### Screening of crystals of space group P4/nmm that contain oxygen by transverse speed of sound

This section describes a search among 11 crystals of space group P4/nmm that contain oxygen for a transverse speed of sound of 2.6 km/s, with a tolerance of 0.1 km/s. Calculations are performed with MACE-MPA-0 in MACE, one candidate at a time.

The candidates are listed below together with their mean atomic mass, which is known beforehand.

```
candidate,mean atomic mass (u)
KSrZrNbO6,40.68
KLaZrO4,47.60
NaLaSO,52.49
KLaGeO4,44.95
Li2ZrSiO5,23.69
NbPO5,29.12
ZrSiO,45.10
WO3,57.96
KLaHfO4,60.07
LaTiAlPbO6,51.70
TaPO5,41.70
```

Candidates are selected using a trend found in earlier results for crystals of space group P4/nmm that contain oxygen: those with a higher mean atomic mass mostly have a lower transverse speed of sound.

1. The first candidate is LaTiAlPbO6, for which a transverse speed of sound of 3.7 km/s is obtained.
2. This result is above the target, so a crystal with a higher mean atomic mass is taken next: KLaHfO4, whose mean atomic mass is 60.07 u. It gives 2.5 km/s.

The search ends here, since this crystal reaches the target of 2.6 km/s within the tolerance after two runs.